Choice of share of W replaced by Nb for a set mean nearest-neighbour distance of W3MoSe2S6 (single layer)

The question is at which share of W replaced by Nb the mean nearest-neighbour distance of W3MoSe2S6 (single layer) reaches 2.430 Å, within 0.001 Å. Calculations with PBEsol in GPAW answer it. Only the settings 0, 33.3, 66.7 and 100 % are available for runs.

At 100 % the result is 2.445 Å. The first setting tried was the outermost one available. The value it produced was too high. Only one direction is left open. The next run uses 33.3 % and returns 2.422 Å. A linear estimate from the last two runs puts the target near 57 %. The run is made at 66.7 %, the closest setting. The result is 2.430 Å. This value counts as a match for the target of 2.430 Å. The search ends here.